# Search among crystals that contain oxygen by band gap

Among 11 crystals that contain oxygen, the aim is a band gap of 3.73 eV within 0.10 eV. Candidates are calculated one after another with revPBE+D3(BJ) in VASP. Before these calculations, all structures had been relaxed with PBEsol.

The mean atomic mass, already known, is listed for each candidate below.

\begin{tabular}{lrr}
\hline
candidate & structure & mean atomic mass (u) \\
\hline
Li2MgGeO4 & C2/m & 21.85 \\
Cs6Br3ClO & R-3c & 98.97 \\
Cs12Br5Cl3O2 & R32 & 96.94 \\
GaInO3 & C2/m & 46.51 \\
Cs6BrCl3O & R-3c & 90.88 \\
SiGeO4 & C2 & 27.45 \\
NaLiMgGeO4 & C2/m & 23.86 \\
CaCdS2O8 & Amm2 & 28.72 \\
MgZn3Cd2O6 & Cm & 45.10 \\
Si3GeO8 & C2 & 23.74 \\
SiGeO4 & C222\_1 & 27.45 \\
\hline
\end{tabular}

In earlier results for crystals that contain oxygen, those with a higher mean atomic mass were mostly the ones with a smaller band gap. This is used to pick the next candidate.

The search begins with MgZn3Cd2O6, which gives 0.65 eV. For Li2MgGeO4, chosen for its lower mean atomic mass of 21.85 u after a result that was too low, the calculation gives 3.65 eV. Li2MgGeO4 meets the target with 3.65 eV, after two runs.